# Screening crystals that contain sulfur by minimum direct gap

The question is which of 9 crystals that contain sulfur has a minimum direct gap of 1.5 eV, within 0.1 eV. We calculate the minimum direct gap one candidate at a time, with HSE06 in VASP 6.6.1. Before these calculations, the structures had been relaxed with a different method, PBEsol.

Each candidate's mean atomic mass is known in advance. Here they are.

| candidate | structure | mean atomic mass (u) |
|---|---|---|
| ZnHgS2 | R3m | 82.5 |
| Na2S | antifluorite | 26.0 |
| Tl4Au6S5 | P31m | 144.0 |
| CuBS2 | I-42d | 34.6 |
| LiAlS2 | P3m1 | 24.5 |
| Na3SbS4 | I-43m | 39.9 |
| ZnCd3Se2S2 | P3m1 | 78.1 |
| RbNbS3 | Amm2 | 54.9 |
| Mg5SeS4 | I-4m2 | 32.9 |

We are guided by earlier results for crystals that contain sulfur, in which those with a higher mean atomic mass mostly show a smaller minimum direct gap.

First we calculate Na3SbS4 and obtain 3.0 eV.

We are above the target, so we move to a higher mean atomic mass and take ZnCd3Se2S2 (78.1 u). The result is 1.7 eV.

A straight line through the last two results puts the target at a mean atomic mass of about 84.0 u. Of the remaining candidates, ZnHgS2 comes nearest (82.5 u), and it gives 1.5 eV.

With this crystal the target of 1.5 eV is met, and the search ends after three runs.